Locating a target band gap for SiO2 (C222_1) by scanning the pressure

This work finds, by r2SCAN calculations with the unnamed code, the pressure for which the band gap of SiO2 (C222_1) equals 6.326 eV to within 0.010 eV. The accessible settings are limited to 0, 1.5, 3 and 4.5 GPa.

Initially, at 4.5 GPa, the value is 6.607 eV. Starting from the outermost setting produced a result that was too high. This leaves one side of the range, and 3 GPa is tried next, giving 6.542 eV. Further along, at 1.5 GPa, the result is 6.457 eV. Following a straight line through the latest pair of runs points to roughly −0.8 GPa. The calculation at 0 GPa returns 6.331 eV. This value is within the tolerance, and the search stops here after four runs.

In order of execution, the calculations discussed above are as follows.

| pressure (GPa) | band gap (eV) |
|---|---|
| 4.5 | 6.607 |
| 3 | 6.542 |
| 1.5 | 6.457 |
| 0 | 6.331 |